At which pressure does the mean nearest-neighbour distance of AlAs (zinc blende) come to 2.438 Å, within 0.001 Å? We answer this with PBEsol runs in Quantum ESPRESSO 7.5. The only settings we can calculate are 0, 0.5, 1, 1.5 and 2 GPa.

The run at 1 GPa gives 2.448 Å. The current value is too high. Because pressure usually brings the atoms closer together, the search continues with 2 GPa and gets 2.438 Å. That is within the tolerance. The search takes two runs in total.